A mean nearest-neighbour distance of 2.026 Å, within 0.030 Å, is sought among 15 crystals of four elements, calculating the candidates one by one with r2SCAN in VASP. The mean atomic mass of each candidate is already known and is listed below.

```
candidate            mean atomic mass (u)
BaGaBO4 (Pnma)                       40.3
Cu3AsSe2S2 (Cmm2)                    61.0
Al4GaB3P8 (Cm)                       28.6
Al2GaInN4 (Pm)                       36.8
In2SiGeO7 (C2/m)                     40.2
ZrTaNb2N4 (P4mm)                     64.3
HfSiSn2O8 (Immm)                     47.7
ScInCu2O4 (P-3m1)                    43.9
Ba3HfSn2O9 (P4/mmm)                  64.8
KYTi2O6 (Amm2)                       32.0
Ba3ZrTi2O9 (Cmmm)                    49.5
VTlAgF6 (F-43m)                      53.0
Hf5TiC2N4 (C2/m)                     85.0
In3Co3Ni2Pd4 (P3m1)                  88.7
MnFe2PdPt2 (P4/mmm)                 110.5
```

The choice is guided by earlier results for crystals of four elements, in which the mean nearest-neighbour distance is mostly larger where the mean atomic mass is higher.

1. The calculation for Al2GaInN4, taken first, yields 1.924 Å.
2. This result is too low, so a crystal with a higher mean atomic mass is taken next: HfSiSn2O8, with a mean atomic mass of 47.7 u. It gives 1.907 Å.
3. Contrary to the rule of thumb, HfSiSn2O8 lies further from the target, which shows that the mean atomic mass does not decide alone. The search continues. Since the result is too low, Cu3AsSe2S2 is taken next, with its higher mean atomic mass of 61.0 u. It gives 2.342 Å.
4. A linear estimate from the last two results places the target near a mean atomic mass of 51.3 u. The closest remaining candidate is VTlAgF6 (53.0 u), which gives 2.046 Å.

With this value inside the tolerance, the search is complete after four runs.